### Finding the biaxial strain in the (010) plane that gives AlNi (C2/m) a chosen in-plane stress

At which biaxial strain in the (010) plane does the in-plane stress of AlNi (C2/m) reach 2.530 GPa, within 0.500 GPa? Calculations with PET-MAD-S 1.6 in UPET answer this. The possible settings are -2, -1, +1 and +2 %. Values between them were not calculated.

The first run, at −2 %, gives −4.899 GPa. The result so far was too low. Since more stretching needs more tensile stress, the next run used −1 %. It gave −2.388 GPa. The last two runs define a straight line. It meets the target at about +1.0 %. The next run is at +1 %, the nearest setting. The result is 2.514 GPa. This is within the tolerance, and the search ended.